The uniaxial stress of CaTe (rock salt) should come to 1.7 GPa (tolerance 0.2 GPa). The strain along [001] under uniaxial stress is varied, and each setting is calculated with PBEsol in VASP. The available settings are -2, -1, +1 and +2 %, and no others can be run.

First run at -1 %: -1.0 GPa. So far the value is too low. Known from physics: more stretching needs more tensile stress. Next run uses +2 % and gives 1.6 GPa. This meets the target of 1.7 GPa. Search ends.